We want to find, among 11 films that contain oxygen, one with an ionisation energy of 7.3 eV (within 0.1 eV). Each candidate is calculated in turn using PBEsol in GPAW 26.7.0. For the structures themselves, a relaxation with PBE was done first, and these calculations start from it.

Earlier calculations give the band gap for every candidate, listed below.

\begin{tabular}{lrrr}
\hline
candidate & crystal structure & film & band gap (eV) \\
\hline
WPbO4(001) & I4\_1/a & 6.1 Å & 3.518 \\
SiO2(110) & C222\_1 & 13.2 Å & 1.615 \\
SrCuO2(001) & Cmcm & 4.0 Å & 0.365 \\
TiGeO4(010) & Cmmm & 9.8 Å & 0.568 \\
MgZnO2(11-20) & P3m1 & 6.6 Å & 2.147 \\
SiGeO4(010) & P2\_1/c & 8.7 Å & 2.599 \\
CaV2O6(110) & C2/m & 13.8 Å & 2.367 \\
Cu2O(111) & Pn-3m & 10.0 Å & 0.509 \\
Si2SeO3(0001) & – & 7 Å, Se at the surface & 2.299 \\
Zr2WO6(010) & – & 8 Å, W at the surface & 1.326 \\
Zr3Ti3Se4O8(001) & – & 8 Å, Se at the surface & 0.990 \\
\hline
\end{tabular}

For films that contain oxygen, earlier results show that those with a larger band gap mostly have a higher ionisation energy. That helps decide which candidate to try next.

The first candidate is Si2SeO3(0001), with an ionisation energy of 6.4 eV. The value is below the target. A crystal with a larger band gap is needed, so I took SiGeO4(010) (band gap of 2.599 eV), and it gives 8.2 eV. Fitting a straight line to the last two results suggests a band gap of about 2.449 eV. Among the remaining candidates, CaV2O6(110) (2.367 eV) is nearest, and it gives 7.3 eV. So CaV2O6(110) is the answer, with 7.3 eV. In total this needed three runs.